## Setting the mean nearest-neighbour distance of BaCaTi2O6 (P4/mmm) by varying the biaxial strain in the (110) plane

Sought: the biaxial strain in the (110) plane that brings the mean nearest-neighbour distance of BaCaTi2O6 (P4/mmm) to 2.129 Å, within 0.002 Å. Each run uses rigid-ion Morse in LAMMPS 22 Jul 2025. Runs are restricted to 0, +1.5, +3 and +4.5 %, and the search is confined to these settings.

At +1.5 %, the first calculation gives 2.119 Å. It is known that stretching a crystal usually moves its atoms apart. Because the current value is too low, the next run used +3 % and obtained 2.129 Å. This is within the tolerance. The search is complete after two runs.